# Crystals of space group P4/nmm screened for a given density

The question was which of 11 crystals of space group P4/nmm would give a density of 6.22 g/cm³, with a tolerance of 0.10 g/cm³. Candidates were calculated one after the other with r2SCAN in VASP 6.6.1. For all candidates, the mean atomic mass was available in advance, as listed in the following table.

| candidate | mean atomic mass (u) |
|---|---|
| NiSi | 43 |
| InSe2 | 91 |
| CuO | 40 |
| SnO | 67 |
| NbP | 62 |
| BiClO | 87 |
| LaAuSb2 | 145 |
| SrHI | 72 |
| LaOF | 58 |
| KScSe2 | 60 |
| In2Sb | 117 |

Among crystals of space group P4/nmm, earlier results indicated that the density was mostly higher where the mean atomic mass was higher. The search was guided by this.

The search began with LaAuSb2. Its density was calculated as 9.09 g/cm³. With the result too high, we chose BiClO, whose mean atomic mass of 87 u was lower. Its calculation gave 7.54 g/cm³. Because the last result was too high, LaOF, with a lower mean atomic mass of 58 u, was calculated next and gave 6.00 g/cm³. The last two results, joined by a straight line, suggested a mean atomic mass of about 62 u. The next run was therefore for NbP, at 62 u, and gave 6.31 g/cm³. This crystal met the requirement, and no further candidates were checked.